The aim was to find, among 11 crystals of space group P4mm, a crystal with an elastic constant C33 of 308 GPa within 10 GPa. Calculations used PET-OMAD-S in UPET 0.3.1, one candidate after another. Earlier calculations give the mean nearest-neighbour distance of every candidate. These values are listed below.

\begin{tabular}{lr}
\hline
candidate & mean nearest-neighbour distance (Å) \\
\hline
SrHg2AsP & 2.74 \\
Zn2PbAsP & 2.57 \\
MgZrOs2C4 & 1.78 \\
Hf2Nb2CN3 & 2.17 \\
Mg3Ag13 & 2.87 \\
BaHg2AsP & 2.78 \\
BaZrAg2Sb4 & 2.97 \\
SrZn2AsP & 2.56 \\
SrCd2AsP & 2.71 \\
Y2ScInN4 & 2.27 \\
HfTaV2Ge2 & 2.59 \\
\hline
\end{tabular}

We guided the choice by a trend seen in earlier results for crystals of space group P4mm. Those with a larger mean nearest-neighbour distance mostly show a lower elastic constant C33.

For SrZn2AsP, the first candidate, the elastic constant C33 is 75 GPa. The result falls short of the target. Hf2Nb2CN3, with its smaller mean nearest-neighbour distance of 2.17 Å, gives 545 GPa. The linear estimate for the mean nearest-neighbour distance is 2.37 Å. Among those left, Y2ScInN4 is closest, at 2.27 Å. Its value is 305 GPa. Its value matches 308 GPa within the tolerance, so this crystal is the one we looked for.